# Finding the biaxial strain in the (10-10) plane at which ScInO3 (R3c) reaches a chosen band gap

Problem: at which biaxial strain in the (10-10) plane does the band gap of ScInO3 (R3c) reach 2.856 eV, within 0.006 eV? We answer this with PBEsol calculations in GPAW 26.7.0. Calculations are available only at the following settings: -1, -0.5, 0, +0.5 and +1 %.

We begin at +1 % and obtain 2.789 eV. Our first choice was an extreme setting, and it produced a value that is too low. Only one side of the range is left to search. Running +0.5 % gives 2.825 eV. A straight line through the last two runs reaches the target at about +0.07 %. The nearest available setting is 0 %, which gives 2.855 eV. Since this result is within the tolerance of the target, no further run is needed.